The task is to find, among 9 crystals that contain silicon, the one with a density of 7.2 g/cm³ within 0.2 g/cm³. Calculations with PBE in VASP 6.6.1 treat the candidates one by one. The following table lists the mean atomic mass of each candidate, which is already known.

| candidate | mean atomic mass (u) |
|---|---|
| CoPtRuSi6 (I4mm) | 58.2 |
| Hf2Si6Ge3C5 (P3m1) | 50.2 |
| Si3C (Pmma) | 24.1 |
| Nb5Cu4Si4 (I4/m) | 63.9 |
| NbV2WSi8 (Pmmm) | 50.3 |
| HfSiO4 (I4_1md) | 45.1 |
| Si2C3 (R3m) | 18.4 |
| MnSi2 (I4/mcm) | 37.0 |
| Ag6MoSiO8 (R3) | 56.2 |

For crystals that contain silicon, earlier results link a higher mean atomic mass to a higher density in most cases. The choice of the next candidate follows this trend.

The search starts with Ag6MoSiO8, whose density comes out at 5.9 g/cm³. Since the value lies below the target, the search picks Nb5Cu4Si4, whose mean atomic mass of 63.9 u is higher. It gives 7.3 g/cm³. With this match, the search concludes after two runs.